**A hunt through crystals that contain strontium for a given formation energy**

Can one of 11 crystals that contain strontium reach a formation energy of -1.439 eV/atom? A match within 0.100 eV/atom counts. We test candidates one after another with SevenNet-0, run in SevenNet 0.13.0.

Earlier calculations supply one number per candidate: its volume per atom. The table gives these numbers.

\begin{tabular}{lrr}
\hline
candidate & structure & volume per atom (Å³) \\
\hline
SrCu2O2 & I4\_1/amd & 15.039 \\
SrCaTi2O6 & P4mm & 12.207 \\
SrCd & CsCl type & 34.026 \\
SrSc2ZrO6 & R32 & 12.982 \\
SrCaZrSnO6 & F-43m & 14.118 \\
SrPd2Ge2 & I4/mmm & 20.489 \\
Sr4GeSnO8 & C2/m & 14.359 \\
Sr2HfSnO6 & I4/m & 13.841 \\
SrAl2SnO6 & R32 & 10.716 \\
BaSr2Zr3O9 & P4/mmm & 14.994 \\
SrZrHfPbO6 & R3m & 14.739 \\
\hline
\end{tabular}

Earlier results for crystals that contain strontium show a pattern. Those with a larger volume per atom mostly have a higher formation energy. This guides the choice of the next candidate. The search begins with SrCaZrSnO6. The calculation gives -2.689 eV/atom. Too low. SrPd2Ge2 has a larger volume per atom, namely 20.489 Å³, so it comes next. It gives -0.729 eV/atom. To bring the value down, we need a smaller volume per atom. SrCu2O2 has 15.039 Å³ and gives -1.402 eV/atom. This crystal is the one that was sought, and the search stops.